For Al2PN (P3m1), the volume per atom depends on the pressure. Using r2SCANh in VASP 6.6.1, we search for the pressure that gives 14.077 Å³, within 0.040 Å³. Consider only 0, 2.5, 5 and 7.5 GPa, since runs at any other setting are not possible here.

The run at 2.5 GPa returns 14.575 Å³.

The current result is too high. It is known that pressure lowers the volume per atom. The search therefore moves to 7.5 GPa, which gives 14.079 Å³. Since this agrees with the target 14.077 Å³ within the tolerance, the search stops here.